How the pressure sets the band gap of Li2S (antifluorite)

In this example, the question is at which pressure the band gap of Li2S (antifluorite) reaches 4.866 eV, within 0.010 eV. To answer it, we run calculations with G0W0@PBE in ABINIT 10.8.3. One detail to keep in mind is that the crystal structures were relaxed with PBEsol before these calculations were made. You cannot pick any value you like here. Runs are possible at 0, 3, 6 and 12 GPa, and at no other settings.

Our first try is at 0 GPa, and it gives 5.091 eV. With the first run at the end of the range and its value too high, the settings on one side are all that is left. The run with 3 GPa gives 5.054 eV. The direction was right, yet the step was too small. Going on to 6 GPa gives 4.971 eV. A straight line through the last two runs reaches the target at about 9.8 GPa. The nearest available setting is 12 GPa, which gives 4.872 eV. Here the result matches the target of 4.866 eV within the tolerance, and the search ends.